## Crystals of space group P1 that contain oxygen: search for a given volume per atom

To find which of 10 crystals of space group P1 that contain oxygen reaches a volume per atom of 12.14 Å³ within 0.10 Å³, we ran PBE+U calculations in VASP, one candidate at a time.

The mean atomic mass was already known for every candidate and is listed below.

```
candidate     mean atomic mass (u)
Ba5ZrV4O15                    48.9
NaV2BiO6                      43.0
Ba3NbV2O9                     50.1
Ca2Al2FeO6                    26.0
La3HfCo5O14                   48.4
BaErMn4O7                     48.9
La4ZnFeO8                     57.5
Cr2CdNiO6                     37.1
Ti2V2Bi2O11                   46.6
Na4Ti3Cr2O12                  25.3
```

The choice followed earlier results for crystals of space group P1 that contain oxygen, in which a higher mean atomic mass was mostly accompanied by a larger volume per atom. We started with La4ZnFeO8, which gave 14.59 Å³. Since the result was too high, we chose Cr2CdNiO6, with a lower mean atomic mass (37.1 u). Its result was 10.94 Å³. A linear estimate gave about 43.8 u for the mean atomic mass. The closest candidate left was NaV2BiO6, with 43.0 u, and it came out at 11.76 Å³. From a linear estimate through the last two results, the target lay near a mean atomic mass of 45.7 u. Of the candidates left, Ti2V2Bi2O11 came closest with 46.6 u. It gave 12.51 Å³. The search ended without a match. Based on the results so far and the rule that guided the search, the wanted crystal should have had a mean atomic mass between 43.0 u and 46.6 u, but none of the untried candidates fell in that range. The closest result was that of Ti2V2Bi2O11, at 12.51 Å³.